This example shows how to search 12 crystals that contain gallium for a shear modulus of 78.4 GPa, to within 2.0 GPa, by calculating the shear modulus of one candidate at a time with MACE-MPA-0 in MACE. From earlier calculations we already know the formation energy of each candidate:

```
candidate	structure	formation energy (eV/atom)
Al2GaIn4BSb8	Cm	0.0037
Ba2TaGaO6	Fm-3m	-2.8611
NaGa2AgTe4	I-4	-0.4498
Mg3Zn3Al3GaO12	Cm	-2.4152
GaIn2AsP2	Imm2	-0.2901
Mg2Al3GaO8	C2/m	-2.8744
AlGaO3	cubic perovskite	-1.7789
Al3Ga2AsP4	R3m	-0.5283
AlGaInAs3	Imm2	-0.3428
Sc2GaInSe6	R3	-1.0129
AlGa4Sb3As2	Imm2	-0.2288
Ga2PN	Pmn2_1	-0.2289
```

Earlier results for crystals that contain gallium show that those with a higher formation energy mostly have a lower shear modulus. We use this to guide our choice. We start with Ga2PN, whose shear modulus comes out as 36.1 GPa. Since the value is too low, we look for a lower formation energy. AlGaO3 has -1.7789 eV/atom, and its result is 72.2 GPa. That falls short of the target, so we choose a candidate with a lower formation energy, namely Mg3Zn3Al3GaO12 at -2.4152 eV/atom. The calculation gives 50.6 GPa. This time the rule of thumb fails: Mg3Zn3Al3GaO12 is further from the target than before. So formation energy is not all that counts, and we keep going. Since the value is too low, we look for a lower formation energy. Mg2Al3GaO8 has -2.8744 eV/atom, and its result is 108.4 GPa. Fitting a straight line to the last two results, we expect the target near a formation energy of -2.6361 eV/atom. We try Ba2TaGaO6, the nearest remaining candidate at -2.8611 eV/atom, and get 78.3 GPa. The result is near enough to 78.4 GPa, and this crystal is the one we wanted.